### Screening of crystals of space group R-3 by band gap

The task is to identify which of 13 crystals of space group R-3 reaches a band gap of 1.882 eV within 0.200 eV. Calculations with r2SCAN in GPAW 26.7.0 treat one candidate at a time. The crystal structures used in these calculations had previously been relaxed with PBEsol.

Each candidate's mean atomic mass is known in advance and appears in the following table.

| candidate | mean atomic mass (u) |
|---|---|
| FeCo3S8 | 41 |
| Li8PbO6 | 24 |
| Rh3Te8 | 121 |
| MgGeO3 | 29 |
| Na2SnTeO6 | 39 |
| Ba2SrRuS6 | 66 |
| Hg2GePbO6 | 78 |
| Ga3InO6 | 42 |
| Na3YCl6 | 37 |
| ZnPtF6 | 47 |
| Y2AlGaO6 | 37 |
| Na2WSnO6 | 44 |
| MgHfB2O6 | 32 |

Among crystals of space group R-3, a higher mean atomic mass mostly goes with a smaller value of band gap, according to earlier results. The search makes use of this. The search starts with FeCo3S8, whose band gap comes out as 0.000 eV. To raise the value, the next candidate is Li8PbO6, with a lower mean atomic mass of 24 u. Its result is 3.075 eV. A linear estimate from the last two results puts the target near a mean atomic mass of 31 u. The nearest remaining candidate is MgHfB2O6 (32 u), which yields 5.604 eV. The result for MgHfB2O6 moved away from the target, against the rule of thumb, so the mean atomic mass does not account for everything. The search continues. To bring the value down, the next candidate is Na2SnTeO6, with a higher mean atomic mass of 39 u. Its result is 1.772 eV. This crystal matches the target 1.882 eV, so the search stops here after four runs.